Among 13 crystals of space group R-3m that contain nitrogen, we look for one whose Drude plasma energy is 2.8 eV, allowing 0.2 eV. Each candidate's Drude plasma energy is calculated in turn using r2SCAN in the unnamed code.

Earlier calculations provide the volume per atom for each of the candidates, which we collect in the table below.

```
candidate  volume per atom (Å³)
Hf3N2                    13.859
ZrHfN2                   11.835
InCd2N                   18.784
LaZrN2                   14.618
Mg2Ni3N                  11.475
Sr2N                     29.800
Ca2N                     23.935
Zn2InN                   15.020
YZrN2                    13.148
Hf2AlN                   15.700
ScTiN2                   10.297
Al2PN                    11.830
W3N2                     11.342
```

For crystals of space group R-3m that contain nitrogen, earlier results indicate that the volume per atom and the Drude plasma energy mostly move in opposite directions, with a larger volume per atom going with a lower Drude plasma energy. We let this guide the search.

We start with Zn2InN and obtain a Drude plasma energy of 4.9 eV.

The value is too high. A larger volume per atom should help, so we take Ca2N, whose volume per atom is 23.935 Å³, and obtain 2.8 eV.

For Ca2N we obtain 2.8 eV, close enough to 2.8 eV, so the search is complete after two runs.